The volume per atom of VMoSi3Ge (Amm2) depends on the pressure. The setting at which it reaches 13.146 Å³, within 0.010 Å³, is located here by calculations with PBEsol in VASP 6.6.1. The available settings are restricted to 0, 1.5, 3 and 4.5 GPa, and no intermediate values can be computed.

The search begins at 4.5 GPa, where the value obtained is 13.048 Å³. The next run uses 1.5 GPa and gives 13.242 Å³. This setting was chosen because the value so far was too low, and pressure lowers the volume per atom. Drawing a straight line through the two most recent results, one expects the target at roughly 3.0 GPa. At 3 GPa, the nearest setting to this, the value is 13.143 Å³. The deviation from the target is within the tolerance, and the search ends here.